Using UPET with PET-OMAD-S, we change the pressure for TaNb3O8 (C222) until its lattice parameter a lies within 0.005 Å of 5.594 Å. Runs can be done only at 0, 4, 8 and 16 GPa.

Starting point: 0 GPa, giving 5.696 Å.

The value so far is too high. Since pressure usually shortens the lattice parameters, the next setting is 8 GPa, which gives 5.639 Å.

A linear estimate based on the last two runs gives about 14.3 GPa. The closest setting available is 16 GPa, with 5.594 Å.

The result is close enough to 5.594 Å, and the search ends here.